Selecting from films with (010) faces that contain carbon by work function

Which of 11 films with (010) faces that contain carbon has a work function of 4.659 eV, within 0.060 eV? The work function is calculated with PBE in VASP, one candidate at a time. Each candidate's mean nearest-neighbour distance, known from earlier calculations, is shown in the table.

| candidate | crystal structure | film | mean nearest-neighbour distance (Å) |
|---|---|---|---|
| Hf2CN(010) | Pmmn | 4.6 Å | 2.20 |
| Nb2CS(010) | Imm2 | 9.5 Å | 2.28 |
| Ti5C2N3(010) | Immm | 8.5 Å | 2.06 |
| ZrTiC2(010) | Pmmn | 6.8 Å | 2.20 |
| WMoC(010) | P2_12_12 | 7.8 Å | 2.09 |
| Ta2NbC3(010) | Immm | 4.5 Å | 2.15 |
| LaNiC2(010) | Amm2 | 6.9 Å | 1.83 |
| SiC(010) | Cm | 5.6 Å | 1.69 |
| LiBC5(010) | Amm2 | 3.8 Å | 1.46 |
| Si2C(010) | C2/m | 6.5 Å | 1.75 |
| Hf4CN(010) | Cmmm | 7.6 Å | 2.23 |

Guiding the choice is a trend from earlier results for films with (010) faces that contain carbon: those with a larger mean nearest-neighbour distance mostly have a smaller work function.

With Hf4CN(010) as the starting point, the result is 3.419 eV. Since the result falls short of the target, LaNiC2(010) follows, with a smaller mean nearest-neighbour distance of 1.83 Å, and yields 3.447 eV. Too low. Turning to a smaller mean nearest-neighbour distance, the next candidate is LiBC5(010) (1.46 Å), which gives 5.682 eV. From the last two results, a straight line points to a mean nearest-neighbour distance near 1.63 Å. Running SiC(010), at 1.69 Å, gives 4.822 eV. Drawing a straight line through the last two points suggests a mean nearest-neighbour distance of roughly 1.73 Å, so Si2C(010) (1.75 Å) is next. It gives 4.629 eV. This is the crystal that was looked for. It meets 4.659 eV, and the search needed five runs.